## Crystals of space group I-42d with a prescribed refractive index at 589 nm with excitons

Calculations with HSE06+BSE in VASP 6.6.1, done one candidate at a time, are used to find which of 11 crystals of space group I-42d has a refractive index at 589 nm with excitons of 2.63 within 0.04. The geometries used here come from an earlier relaxation with r2SCAN. For every candidate the mean atomic mass is already available:

| candidate | mean atomic mass (u) |
|---|---|
| LiAlTe2 | 72.3 |
| HfGe2N4 | 54.3 |
| LiGaSe2 | 58.7 |
| NaBO2 | 16.4 |
| NaGaS2 | 39.2 |
| LiBO2 | 12.4 |
| LiAlS2 | 24.5 |
| NaAlS2 | 28.5 |
| BeSiN2 | 16.3 |
| CaSiN2 | 24.0 |
| SiO2 | 20.0 |

For crystals of space group I-42d, earlier results show that the refractive index at 589 nm with excitons is mostly higher where the mean atomic mass is higher. This rule guides which candidate comes next.

The first candidate is NaGaS2, with a refractive index at 589 nm with excitons of 2.38. Since the result falls short of the target, HfGe2N4 follows, its mean atomic mass being higher at 54.3 u. The result is 2.62. With this result, the crystal sought has been found, and the search stops after two runs.